Calculations with PBEsol in GPAW, made for one candidate at a time, are used to identify which of 12 crystals of space group Pmm2 has a minimum direct gap of 2.75 eV, within 0.10 eV. Known values of the mean atomic mass for all candidates appear in the table below.

```
candidate   mean atomic mass (u)
BaCaTi2O6                  36.91
KScTi2O6                   27.58
AlGa2InSb4                 96.04
BaTi2PbO6                  53.63
NbPb2SbO6                  72.51
SrCaAsI                    82.38
Al4BiSbP2                  62.58
KTi2AlO6                   25.78
Ca2ScNbO6                  31.40
Cd3HgSe2S2                 94.99
Ta2O5                      63.13
Ba3SbP                    112.94
```

Guided by earlier results for crystals of space group Pmm2, in which a higher mean atomic mass mostly came with a smaller minimum direct gap, the search picks its candidates accordingly.

As a starting point, KScTi2O6 is calculated, giving a minimum direct gap of 3.13 eV. The value is above the target. Moving to a higher mean atomic mass, the search turns to BaCaTi2O6 (36.91 u), which gives 2.31 eV. A linear estimate puts the target at a mean atomic mass of about 31.90 u. Of the remaining crystals, Ca2ScNbO6 is nearest, at 31.40 u, and it yields 2.44 eV. The search ended without a match. Based on the results gathered and the rule that guided the search, the wanted crystal was expected to have a mean atomic mass between 27.58 u and 31.40 u, yet none of the untried candidates fell within that range. The closest result was that of Ca2ScNbO6, at 2.44 eV.